From a set of 10 crystals of space group P-3m1 that contain oxygen, a crystal with a density of 7.25 g/cm³ is sought, with a tolerance of 0.40 g/cm³. The density is computed for one candidate at a time using PBE in the unnamed code.

The following table lists the candidates and their known mean atomic mass.

| candidate | mean atomic mass (u) |
|---|---|
| Sn3O2 | 77.63 |
| Hf4O3 | 108.85 |
| La2Y2O | 94.33 |
| LaZr4O3 | 68.98 |
| BaSr2O2 | 68.91 |
| B2O | 12.54 |
| Be2SeO2 | 25.80 |
| Hf3O2 | 113.49 |
| Ta2Bi2O | 159.17 |
| Bi2Te2O3 | 103.02 |

The selection of candidates is guided by earlier results for crystals of space group P-3m1 that contain oxygen, in which a higher mean atomic mass mostly goes with a higher density. For Be2SeO2, the first crystal considered, the calculation gives 2.94 g/cm³. This is too low, so a crystal with a higher mean atomic mass is chosen next: Sn3O2, with a mean atomic mass of 77.63 u. It gives 6.53 g/cm³. Fitting a straight line to the last two points gives a mean atomic mass of roughly 88.02 u for the target. Among the candidates left, La2Y2O, with 94.33 u, is closest. Its result is 5.81 g/cm³. Contrary to expectation, the result for La2Y2O is further from the target. The mean atomic mass alone does not account for the behaviour, and the search continues. Being below the target, this result points to a crystal with a higher mean atomic mass. Hf4O3, whose mean atomic mass is 108.85 u, gives 13.22 g/cm³. A straight line through the last two results places the target at a mean atomic mass of about 97.15 u. Of the remaining candidates, Bi2Te2O3 comes closest, at 103.02 u, and gives 7.21 g/cm³. This is the crystal that was sought, and the search concludes here.